Calculations with PBE+D3 in GPAW were used to find the pressure at which the lattice parameter a of ZnGeAsN (P3m1) came to 3.411 Å, to within 0.005 Å. Runs were available for 0, 2.5, 5 and 7.5 GPa, and only for these.

The search began at 0 GPa, which gave 3.517 Å. The result up to this point was too high, and pressure usually shortens the lattice parameters. The search accordingly moved to 5 GPa, where the value was 3.445 Å. A linear estimate from the last two runs put the target at about 7.4 GPa. The run was made at 7.5 GPa, the closest setting available, and gave 3.414 Å. This lay close enough to 3.411 Å, and the search was ended after three runs.

The table below lists each run described above, in chronological order.

| pressure (GPa) | a (Å) |
|---|---|
| 0 | 3.517 |
| 5 | 3.445 |
| 7.5 | 3.414 |